### A scan over the biaxial strain in the (110) plane to reach a wanted strain normal to the plane for Si5GeN8 (I-4)

Our aim is a strain normal to the plane of 1.030 % for Si5GeN8 (I-4), within 0.100 %. The setting to vary is the biaxial strain in the (110) plane, and each run is a SevenNet-l3i5+D3(BJ) calculation in SevenNet 0.13.0. Runs can be done at -2, -1, +1 and +2 %, but not at any setting in between or beyond.

We start at +2 % and get -1.097 %.

The current result is too low. Given that a crystal that is stretched in a plane usually gets thinner across it, the setting +1 % is the sensible next step, and it yields -0.549 %.

Drawing a straight line through the last two points puts the target near -1.9 %, so we run at -2 %, the closest setting available, and get 1.095 %.

That is close enough to the target of 1.030 %, so the search ends after three runs.

The runs discussed so far are summarised below in the order they were done.

| strain (%) | normal strain (%) |
|---|---|
| 2 | -1.097 |
| 1 | -0.549 |
| -2 | 1.095 |